Finding a crystal with a given ionisation energy among sheets that contain tellurium

This page records a search among 11 sheets that contain tellurium for an ionisation energy of 5.536 eV, with a tolerance of 0.030 eV. Each candidate is calculated in turn with HSEsol in VASP. For the structures, we used geometries relaxed with PBE+D3(BJ). From previous calculations, the band gap of each candidate is as follows.

| candidate | form | band gap (eV) |
|---|---|---|
| GaTe | single layer | 2.17 |
| Sb2Te2O | single layer | 1.39 |
| Ga4TeSe3 | 2 layers | 1.90 |
| BiSb3Te6 | 2 layers | 0.63 |
| Sb2Te3 | 2 layers | 0.84 |
| BiSbTeSe2 | 2 layers | 0.83 |
| CrGeTe3 | 2 layers | 0.91 |
| Sb2TeSe2 | 2 layers | 0.69 |
| Cr2SiGeTe6 | single layer | 1.08 |
| BiSbTe3 | 2 layers | 0.70 |
| Bi3SbTe6 | single layer | 1.29 |

Among sheets that contain tellurium, a larger band gap has mostly gone with a higher ionisation energy in earlier results. We use this to choose the next candidate. For BiSbTeSe2, the first candidate, the calculated ionisation energy is 5.657 eV. Too high, then, so we look for a smaller band gap and pick BiSb3Te6 (0.63 eV). The result is 5.012 eV. Since the value is too low, a crystal with a larger band gap comes next. That is BiSbTe3, at 0.70 eV, and it yields 5.090 eV. The results gathered so far, together with the search rule, narrow the band gap of the wanted crystal to between 0.70 eV and 0.83 eV. As there are no untried candidates in that range, the search ends here. The closest we got was BiSbTeSe2's value of 5.657 eV.